## Pressure as a control parameter for the change in volume per atom of PbS (rock salt)

For PbS (rock salt), the pressure required to bring the change in volume per atom to -4.264 %, within 0.200 %, was established by a series of LDA calculations with GPAW 26.7.0. Runs can be performed only at the settings 1, 2, 3 and 4 GPa, and no intermediate values are accessible.

A value of -5.426 % resulted from the initial run at 4 GPa. The first run was performed at an end of the range of settings and fell short of the target. The remaining candidates therefore lay on one side only, and the calculation was repeated with 2 GPa, giving -2.976 %.

From a straight line through the two most recent points, the target is expected at about 3.1 GPa. The run at 3 GPa, the nearest available setting, yielded -4.238 %. With this value, the target is reproduced within the tolerance, and the search was terminated.